For SiGe2Sn (R3m), the volume per atom should come to 26.5 Å³, within 0.1 Å³, and the task is to find the biaxial strain in the (0001) plane that does this. Calculations are made with PBE in GPAW 26.7.0. The calculations can be set up at 0, +1, +2 and +3 %, and at no other settings.

The run at 0 % comes out at 25.8 Å³. So far the result is too low. It is known that stretching a crystal usually gives it more volume. That points to +2 % as the next setting, and it gives 26.7 Å³. Between 0 % and +2 % the value passes the target, so +1 % is next. It gives 26.2 Å³. Between +1 % and +2 % the result passes the target of 26.5 Å³, but neither of these two neighbouring settings lands within the tolerance. The nearest result is 26.7 Å³, from +2 %. A straight-line estimate puts the target at about +1.6 %.